Searching among films with (11-20) faces for a crystal with a chosen electron affinity

Calculations at the SCAN level in VASP 6.6.1 are used here to find, one by one, which of 10 films with (11-20) faces has an electron affinity of 3.402 eV, within 0.040 eV. The crystal structures used here had been relaxed beforehand with PBEsol.

From earlier calculations, band gap is already known for each candidate:

```
candidate            crystal structure                    film  band gap (eV)
Pb2SeS(11-20)                     P3m1                   5.0 Å          1.886
Al2GaInP4(11-20)                  P3m1                   9.8 Å          1.838
Zn4CdSe5(11-20)                    R3m                   4.0 Å          2.637
AlGa3AsP3(11-20)                   R3m                   9.7 Å          1.097
Zn2TeSe(11-20)                    P3m1                  10.3 Å          2.055
AlGaIn2N4(11-20)                   R3m                   8.3 Å          0.870
Mg2AsI(11-20)                     P3m1                   8.2 Å          1.696
Mg2AsCl(11-20)                     R3m                  10.9 Å          1.161
Ga5In3Sb2N10(11-20)                  –  8 Å, Sb at the surface          1.577
AlIn2Sb3(11-20)                   P3m1                   9.1 Å          0.874
```

For films with (11-20) faces, earlier results indicate that electron affinity mostly falls where band gap is larger. The search uses this to pick candidates.

For the first candidate, Mg2AsCl(11-20), the electron affinity comes out at 3.497 eV.

Too high. Next is Ga5In3Sb2N10(11-20), whose band gap of 1.577 eV is larger, with a result of 3.635 eV.

That is further from the target than before, so the band gap of Ga5In3Sb2N10(11-20) did not predict it well. The search continues. Since the result is too high, Al2GaInP4(11-20) is chosen next for its larger band gap of 1.838 eV, and it gives 3.895 eV.

Against the rule of thumb, Al2GaInP4(11-20) lands further from the target, which shows that band gap alone does not decide. The search continues. Since the result is above the target, Zn4CdSe5(11-20) is chosen next for its larger band gap of 2.637 eV. Its result is 3.382 eV.

The search is complete after four runs, since this crystal meets the target.